Question: which biaxial strain in the (0001) plane brings the in-plane stress of ZrPt2Se6 (P-3m1) to -3.70 GPa, within 0.40 GPa? We use rev-vdW-DF2 calculations in VASP to find out. Pick the setting from this list: -2.4, -1.2, +1.2 and +2.4 %. Other values cannot be run.

Run 1 is at +2.4 %. We get 3.59 GPa. The value so far is too high. Since more stretching needs more tensile stress, we move to +1.2 %. It gives 1.83 GPa.

A straight line through the last two points crosses the target near -2.6 %. The closest setting we can run is -2.4 %. It gives -3.97 GPa. This lies within the tolerance. The search took three runs.